The question here is which of 10 crystals of three elements has an elastic constant C33 of 72.56 GPa, within 10.00 GPa. The elastic constant C33 is calculated one candidate at a time with SevenNet-0 in SevenNet 0.13.0. The following table shows the mean nearest-neighbour distance of the candidates, which is known from earlier calculations.

```
candidate          mean nearest-neighbour distance (Å)
HfPtBi (I4mm)                                   2.8974
BaGeO3 (P6_3/mmc)                               2.1438
In2TeN (R-3m)                                   2.6529
TaW2Mo (P4mm)                                   2.7316
NiPdPb (P4/nmm)                                 2.7079
LiErAg2 (P4/mmm)                                3.0185
Zr2TeN (P4/mmm)                                 2.6721
TaNbN2 (P-6m2)                                  2.2328
Zr2InC (P6_3/mmc)                               2.5318
NbSi7C8 (P3m1)                                  1.9040
```

Among crystals of three elements, the elastic constant C33 has mostly been found to decrease as the mean nearest-neighbour distance becomes larger in earlier results, so this helped decide which candidate to try next.

For the first candidate, NiPdPb, the calculated elastic constant C33 is 197.50 GPa.

This is too high, so the next candidate has a larger mean nearest-neighbour distance: HfPtBi, with 2.8974 Å. It gives 90.00 GPa.

A straight line through the two latest results points to a mean nearest-neighbour distance near 2.9281 Å. The remaining candidate closest to this is LiErAg2 (3.0185 Å). The calculation yields 78.95 GPa.

This matches the target of 72.56 GPa within the tolerance, so the search among the crystals ends here.